The band gap of films that contain indium: finding a suitable crystal

Our task is to find, among 10 films that contain indium, a crystal whose band gap equals 1.65 eV within 0.07 eV. Calculations with r2SCAN in VASP 6.6.1 are carried out for one candidate at a time.

Earlier calculations provide the mean nearest-neighbour distance for every candidate. These values are collected below.

<table>
<tr><th>candidate</th><th>crystal structure</th><th>film</th><th>mean nearest-neighbour distance (Å)</th></tr>
<tr><td>AlIn2SbAs2(100)</td><td>Imm2</td><td>4.4 Å</td><td>2.54</td></tr>
<tr><td>Ga2InAs3(010)</td><td>Imm2</td><td>12.5 Å</td><td>2.47</td></tr>
<tr><td>In3SbAs2(100)</td><td>I-4m2</td><td>6.6 Å</td><td>2.68</td></tr>
<tr><td>GaIn3Sb2As2(010)</td><td>Cm</td><td>8.8 Å</td><td>2.59</td></tr>
<tr><td>In2O3(100)</td><td>C2/m</td><td>11.6 Å</td><td>2.09</td></tr>
<tr><td>In3Ag2(0001)</td><td>P-3m1</td><td>11.7 Å</td><td>2.89</td></tr>
<tr><td>AlGaInAs3(11-20)</td><td>P3m1</td><td>8.2 Å</td><td>2.47</td></tr>
<tr><td>InAg(100)</td><td>C2/m</td><td>11.9 Å</td><td>2.93</td></tr>
<tr><td>InAgS2(110)</td><td>I-42d</td><td>6.3 Å</td><td>2.43</td></tr>
<tr><td>InN(10-10)</td><td>wurtzite</td><td>12.2 Å</td><td>2.11</td></tr>
</table>

For films that contain indium, earlier results indicate that the band gap is mostly smaller where the mean nearest-neighbour distance is larger. The choice of candidate is guided accordingly. The first candidate is InAgS2(110). Its band gap comes out as 1.90 eV. This is too high, so a crystal with a larger mean nearest-neighbour distance is taken next: AlIn2SbAs2(100), with a mean nearest-neighbour distance of 2.54 Å. It gives 1.65 eV. This meets the requirement, and the search is complete after two runs.